For Al2PbS4 (Cccm), the biaxial strain in the (001) plane is varied until the mean nearest-neighbour distance is within 0.001 Å of 2.364 Å. The runs use PBEsol in VASP. Results can be obtained for -2, -1, 0, +1 and +2 %, and for no setting in between or beyond.

At 0 %, the first calculation gives 2.369 Å. The last result is too high. Given that stretching a crystal usually moves its atoms apart, the search moves to −1 %. This setting yields 2.363 Å. This is within the tolerance, and the search ends here.